The question was at which biaxial strain in the (010) plane the volume per atom of Fe2Co2NiPt (Amm2) would be 11.77 Å³, with a tolerance of 0.02 Å³. It was answered by runs with PBEsol in VASP 6.6.1. At no setting other than -1.2, 0, +1.2 and +2.4 % was a run possible.

At +1.2 %, the starting point, the result was 11.67 Å³.

The result up to this point was too low. Because stretching a crystal usually gives it more volume, the setting was changed to +2.4 %. This gave 11.77 Å³. At +2.4 % the value of 11.77 Å³ met the target, and the search ended after two runs.